# Finding a crystal with a chosen band gap among crystals that contain zirconium

Our question: which of 10 crystals that contain zirconium has a band gap of 4.041 eV, within 0.100 eV? We calculate the band gap for one candidate at a time, with LDA in Quantum ESPRESSO 7.5. Before these calculations, each structure was relaxed with r2SCAN. We already know the mean atomic mass for every candidate. Here it is:

```json
[
  {"candidate": "Zr3CN2 (C2/m)", "mean atomic mass (u)": 52.3},
  {"candidate": "Zr2HfSiO8 (Immm)", "mean atomic mass (u)": 43.1},
  {"candidate": "ZrHfO4 (P2_1)", "mean atomic mass (u)": 55.6},
  {"candidate": "ZrRuP (P-62m)", "mean atomic mass (u)": 74.4},
  {"candidate": "CaZrAl2O6 (R32)", "mean atomic mass (u)": 28.1},
  {"candidate": "BaCaZr2O6 (Amm2)", "mean atomic mass (u)": 45.6},
  {"candidate": "Sr2ZrSnO6 (I4/m)", "mean atomic mass (u)": 48.1},
  {"candidate": "ZrMoS4 (Cmmm)", "mean atomic mass (u)": 52.6},
  {"candidate": "ZrTi3Si2Ge2 (Pm)", "mean atomic mass (u)": 54.5},
  {"candidate": "Zr4SeC2S (P-6m2)", "mean atomic mass (u)": 62.5}
]
```

We can use a trend seen in crystals that contain zirconium. Those with a higher mean atomic mass mostly have a smaller band gap.

1. Candidate one is ZrRuP, with a result of 0.000 eV.
2. To bring the value up, the next candidate has a lower mean atomic mass: Sr2ZrSnO6 (48.1 u). The result is 4.047 eV.

That is our crystal. In total we made two runs.